For Sc2TeO2 (I4/mmm), we are looking for the strain along [001] under uniaxial stress that gives a uniaxial stress of -2.67 GPa within 0.30 GPa. Each run is a PBE calculation in CP2K 2026.2. For now, the set of settings we can run is limited to -2, -1, +1 and +2 %.

At -1 %, the starting point, the result is -1.40 GPa. So far the result is too high. Since more stretching needs more tensile stress, we moved to -2 % next, and that gave -2.84 GPa.

That result falls inside the tolerance, which completes the search. An interpolation between the runs puts the setting for exactly -2.67 GPa at about -1.88 %.